This section finds the biaxial strain in the (0001) plane at which the density of GaBAsP (P3m1) comes to 4.71 g/cm³, within 0.01 g/cm³, using calculations with PBEsol in VASP 6.6.1. Calculations are available only at -2.4, -1.6, -0.8 and 0 %.

The search begins at -1.6 %, which gives 4.77 g/cm³.
The value found up to this point is too high. Stretching a crystal usually lowers its density, so the search moves to 0 %, where the result is 4.65 g/cm³.
The last two runs, joined by a straight line, point to about -0.80 %. The nearest setting on offer is -0.8 %. It gives 4.71 g/cm³.
Since the value is now within the tolerance, no further runs are needed. The search took three runs in all.